I have 9 crystals that contain nitrogen to choose from, and I want one with an effective electron mass of 0.26 mₑ within 0.01 mₑ. I compute the effective electron mass for one candidate at a time, with AM05 in VASP. Before these calculations, the structures had been relaxed with PBEsol.

Here are the known values of the minimum direct gap for the candidates, taken from earlier calculations.

| candidate | minimum direct gap (eV) |
|---|---|
| Y3Ga2InN6 (P3m1) | 1.030 |
| Mg2Ge2N3Cl3 (R3) | 1.917 |
| AlGa2BN4 (Cm) | 2.851 |
| YSc2InN4 (P2/m) | 0.689 |
| Ge2SiN4 (Pm) | 2.945 |
| Al2InN3 (P6_3mc) | 1.327 |
| Si3Ge3N8 (P-6) | 3.147 |
| Si3Ge3N8 (C2) | 3.106 |
| Al2GaBN4 (P3m1) | 3.305 |

I used a trend from earlier results for crystals that contain nitrogen. Those with a larger minimum direct gap mostly also have a larger effective electron mass.

First I calculated Ge2SiN4, and the effective electron mass is 0.34 mₑ.

Since the result is too high, I moved to Mg2Ge2N3Cl3, whose minimum direct gap is smaller at 1.917 eV. The result is 0.40 mₑ.

Against the rule of thumb, Mg2Ge2N3Cl3 took the result further from the target. The minimum direct gap is clearly not the only factor, and the search goes on. Since the result is too high, I moved to YSc2InN4, whose minimum direct gap is smaller at 0.689 eV. The result is 0.26 mₑ.

This crystal is the one that matches the target of 0.26 mₑ, so the search is complete.